Goal: find among 11 crystals of three elements a crystal whose minimum direct gap is 0.98 eV, within 0.10 eV. Each candidate was calculated separately with TM in VASP 6.6.1. All calculations started from structures that had been relaxed with HSE06+D3. The mean atomic mass was already known for every candidate and is listed below.

| candidate | structure | mean atomic mass (u) |
|---|---|---|
| Zn2Al2Se5 | P-3m1 | 64.40 |
| Al2Cd2Se5 | P-3m1 | 74.85 |
| Cu2GeCl6 | R-3 | 45.82 |
| Cu2SnCl6 | R-3 | 50.94 |
| CdH6C2 | P2_1/c | 15.83 |
| ZrCu2Cl6 | R-3 | 47.89 |
| Ca2Al2Se5 | P-3m1 | 58.78 |
| AlIn2Se3 | P1 | 82.26 |
| CSO | R3m | 20.02 |
| InGeTe3 | R-3 | 114.05 |
| Bi2Te2Se | R-3m | 150.43 |

For crystals of three elements, earlier results indicated that the minimum direct gap is mostly smaller where the mean atomic mass is higher. The choice was guided by this. We started with AlIn2Se3, which gave 1.28 eV. Since the result was too high, we chose InGeTe3, with a higher mean atomic mass (114.05 u). Its result was 0.89 eV. So this was the crystal in question, found after two runs.